**Finding the biaxial strain in the (0001) plane that gives InAlN2 (R-3m) a chosen minimum direct gap**

At which biaxial strain in the (0001) plane does the minimum direct gap of InAlN2 (R-3m) reach 1.93 eV, within 0.01 eV? We answer this with calculations using optB88-vdW in SIESTA 5.4.2. Runs can be done at -0.5, 0, +0.5 and +1 %, and at no other setting.

The first run, at 0 %, gives 1.90 eV. The value is below the target. With only one run we cannot tell which way to move, so we try -0.5 %. The result is 1.93 eV. The value is close enough to the target of 1.93 eV, so no further run is needed.